**Finding the pressure that sets the lattice parameter a of MnGeO3 (R3c)**

This search finds the pressure for which the lattice parameter a of MnGeO3 (R3c) equals 5.1434 Å within 0.0040 Å. Calculations: PET-OMat-S, UPET. We can only run the calculations at 0, 2.5, 5, 7.5 and 10 GPa.

Starting at 0 GPa yields 5.2180 Å. So far the result is too high. We know that pressure usually shortens the lattice parameters. This points to 5 GPa, which gives 5.1788 Å. A straight line through the last two runs reaches the target near 9.5 GPa. The closest available setting is 10 GPa, which gives 5.1457 Å. The value is close enough. The search ends after three runs.